We seek the thickness of a film with (110) faces at which HgSe (zinc blende) has a mean nearest-neighbour distance of 2.5906 Å, within 0.0004 Å. The calculations use LDA in SIESTA 5.4.2. Only the following settings can be computed: 4.3, 8.7, 13 and 17.4 Å.

We start at 13 Å. The result is 2.5896 Å. The result falls short of the target. We need a second point to see the trend. At 17.4 Å, the value is 2.5907 Å. This meets the target. The answer is 17.4 Å, with 2.5907 Å. The search took two runs.